Using r2SCAN+D3(BJ) in VASP, we calculate the change in volume per atom of one candidate after another from 10 point defects in crystals that contain molybdenum until one comes within 0.1 % of 2.2 %. Previous calculations provide the distance to the site's neighbours of each candidate, and the table below gathers them together.

| candidate | crystal structure | defect | mean distance to neighbours (Å) |
|---|---|---|---|
| NbMo3S8 | Pmm2 | Bi-doped, cell of 24 atoms | 2.6304 |
| MoSnS4 | P-6m2 | Bi-doped, cell of 24 atoms | 2.6493 |
| NbMoSe3S | P3m1 | As-doped, cell of 24 atoms | 2.5387 |
| W3MoSe4S4 | Pm | Cl-doped, cell of 24 atoms | 2.5196 |
| ReWMo2Se8 | Imm2 | 12.5% P | 2.4091 |
| TiTaMo2S8 | Pmm2 | As-doped, cell of 48 atoms | 2.6664 |
| W3MoSe6S2 | P3m1 | 25% Br | 2.6937 |
| ReWMo2S8 | Pmm2 | 6.25% P | 2.4271 |
| WMoS4 | P-6m2 | 6.25% Cl | 2.5279 |
| TiPdMoS6 | Cm | Sb-doped, cell of 27 atoms | 2.7789 |

Earlier results for point defects in crystals that contain molybdenum show that those with a larger distance to the site's neighbours mostly have a larger change in volume per atom. This guides the choice of the next candidate. For the first candidate, Bi-doped NbMo3S8, the change in volume per atom comes out at 5.6 %. Since the value exceeds the target, the next candidate should have a smaller distance to the site's neighbours. This is ReWMo2S8 with 6.25% P, at 2.4271 Å, which yields -1.5 %. Assuming a straight line through the last two results gives an estimated distance to the site's neighbours of 2.5330 Å. Of the candidates still open, WMoS4 with 6.25% Cl, with 2.5279 Å, is closest. It gives 0.4 %. Since the value falls short of the target, the next candidate should have a larger distance to the site's neighbours. This is As-doped NbMoSe3S, at 2.5387 Å, which yields 0.8 %. At this point the search stops. To fit, a crystal would need a distance to the site's neighbours somewhere between 2.5387 Å and 2.6304 Å, as the rule behind the search and the values obtained so far suggest. None of the untried candidates has a distance to the site's neighbours in that interval. The nearest value was 0.8 %, for As-doped NbMoSe3S.